At which biaxial strain in the (001) plane does In2Ge2O7 (Fd-3m) have a density of 6.471 g/cm³, to within 0.010 g/cm³? Calculations with CHGNet 0.3.0 in the chgnet package are used to answer this. The available settings are 0, +1.2, +2.4 and +3.6 %, and runs at settings in between are not possible.

The first run, at 0 %, gives 6.681 g/cm³. So far the result is too high. It is known that stretching a crystal usually lowers its density. Following this, the search moves to +2.4 % and obtains 6.476 g/cm³. Being within the tolerance, this result concludes the search.